We want to find the pressure at which HfTi2Pb3O9 (Cmmm) has a change in volume per atom of -2.1 %, give or take 0.1 %. To get there, we run PBEsol in VASP 6.6.1. Keep in mind that the choices are 2, 4, 6 and 8 GPa. We can't do a run at any other setting.

We start at 8 GPa and get -4.0 %. Here the first run already used the outermost setting and landed too low. With only one side left to try, we take 4 GPa, and the result is -2.1 %. That lands inside the tolerance around the target of -2.1 %, so we stop.